### Search over strain along [001] under uniaxial stress for a target density in RbF (rock salt)

The task is to find the strain along [001] under uniaxial stress at which the density of RbF (rock salt) reaches 4.02 g/cm³, within 0.01 g/cm³, using vdW-DF-C09 calculations in SIESTA. Runs are possible at -1, 0, +1 and +2 % only, so the answer has to be one of these settings.

The first run, at 0 %, gives 3.98 g/cm³. The value so far is too low. Since stretching a crystal usually lowers its density, the next setting is -1 %, which gives 4.01 g/cm³. This is within the tolerance, and the search ends after two runs.